At which biaxial strain in the (001) plane does Si4GeSn2C (Cm) reach a density of 4.37 g/cm³, to within 0.01 g/cm³? This is settled by r2SCAN calculations run in VASP. Runs can be done at -0.75, 0, +0.75 and +1.5 % only.

Run 1, at 0 %, comes out at 4.33 g/cm³. Result too low at this point. It is known that stretching a crystal usually lowers its density. Following that, −0.75 % was tried and gave 4.37 g/cm³. That is within tolerance, so the search stops here.